### Finding the biaxial strain in its plane at which CdMoSeO6 (single layer) reaches a target film height

Using VASP with r2SCAN, runs at several settings were made to find the biaxial strain in its plane at which the film height of CdMoSeO6 (single layer) is 7.81 Å, within 0.01 Å. Only the settings 0, +0.5, +1 and +1.5 % were available for the runs.

The search begins at +1.5 %, where the result is 7.74 Å. A value below the target was obtained in the first run, which used a setting at one end of the range. The search is therefore continued on the one remaining side, with +0.5 %. The result is 7.81 Å. This meets the target of 7.81 Å within the tolerance, which brought the search to an end.